# Finding the biaxial strain in the (0001) plane that gives TiNb2MoN4 (P-3m1) the wanted volume per atom

The task is to find out at which biaxial strain in the (0001) plane the volume per atom of TiNb2MoN4 (P-3m1) equals 10.01 Å³, within 0.01 Å³, using calculations with PBEsol in Quantum ESPRESSO. One practical point before we go on: calculations can be done only at -1.5, -1, -0.5 and 0 %.

We start at 0 % and get 10.17 Å³. The value so far is too high. Since stretching a crystal usually gives it more volume, the next run uses -0.5 %, and it gives 10.09 Å³.

With a straight line through the two latest results, we expect the target near -1.00 %. The nearest setting we have is -1 %, and there we get 10.01 Å³. We have hit the target of 10.01 Å³ closely enough, so no more runs are needed. In total the search took three runs.

The runs described so far are gathered in the table below, from first to last.

```
strain (%)  volume per atom (Å³)
0                          10.17
-0.5                       10.09
-1                         10.01
```